**Selection of crystals that contain nitrogen by band gap**

The question considered here is which of 9 crystals that contain nitrogen has a band gap of 3.2 eV, within 0.1 eV. The band gap is calculated for one candidate at a time with G0W0@PBE in VASP 6.6.1. All structures used here were first relaxed with PBEsol. Known in advance for all candidates is the mean atomic mass, as listed here:

| candidate | mean atomic mass (u) |
|---|---|
| TiNF (half-Heusler) | 26.96 |
| AlIn3N4 (Pm) | 53.43 |
| NaSbN2 (R-3m) | 43.19 |
| TiSi2GeN4O2 (P1) | 26.47 |
| Al2B3N5 (C2) | 15.64 |
| YGaN2 (R-3m) | 46.66 |
| AlBN2 (Pmn2_1) | 16.45 |
| YAl2GaN4 (Pm) | 33.58 |
| Sc2GaIn3N6 (C2/m) | 49.01 |

The selection is guided by a trend found earlier for crystals that contain nitrogen: those with a higher mean atomic mass tend to have a smaller band gap. Sc2GaIn3N6 is calculated first and gives 2.3 eV. As the result falls short of the target, the next candidate should have a lower mean atomic mass. NaSbN2, with 43.19 u, gives 2.6 eV. A straight line through the preceding two results points to a mean atomic mass of about 31.55 u. The candidate nearest this value is YAl2GaN4 (33.58 u), for which 3.2 eV is obtained. Since this result is within the tolerance, the crystal in question is the one looked for.